The aim is to find the strain along [0001] under uniaxial stress at which Al8Sb3As3P2 (P3m1) has a volume per atom of 24.23 Å³, to within 0.04 Å³. Calculations were carried out with r2SCAN in VASP. The setting may take the values -2.4, -1.2, 0, +1.2 and +2.4 % and no others.

A first calculation at +1.2 % gives a value of 24.79 Å³. So far the value is too high. It is known that stretching a crystal usually gives it more volume. The search therefore continues with −1.2 %, and the result is 24.43 Å³. From a linear estimate based on the last two runs, about −2.5 % is expected to give the target. The calculation is therefore run at −2.4 % and returns 24.25 Å³. This agrees with the target of 24.23 Å³ within the tolerance, and the search ends after three runs.